To find which of 10 crystals that contain indium reaches an effective electron mass of 0.17 mₑ (within 0.02 mₑ), I ran PBEsol in ABINIT on one candidate after another.

I collected the band gap of the candidates from earlier calculations in this table:

| candidate | band gap (eV) |
|---|---|
| VInO4 (I4_1/a) | 1.65 |
| YInO3 (R3c) | 2.66 |
| Ga2In2AsP3 (Pmm2) | 0.52 |
| Al2Ga2InN5 (R3m) | 1.01 |
| MgGa3InCdO8 (R3m) | 1.88 |
| Al2Ga3InP6 (P-4m2) | 1.29 |
| GaInH6N2F6 (Cm) | 4.81 |
| MgIn4CdO8 (F-43m) | 1.41 |
| Al2GaIn3N6 (Cm) | 0.79 |
| ScAlIn2N4 (P2/m) | 0.94 |

Earlier results for crystals that contain indium suggest that the effective electron mass is mostly larger when the band gap is larger. That guided my choice. I began with Ga2In2AsP3. Its effective electron mass comes out at 0.05 mₑ. To bring the value up, Al2Ga2InN5 is chosen for its larger band gap (1.01 eV). Result: 0.18 mₑ. This is the one, and the search ends here.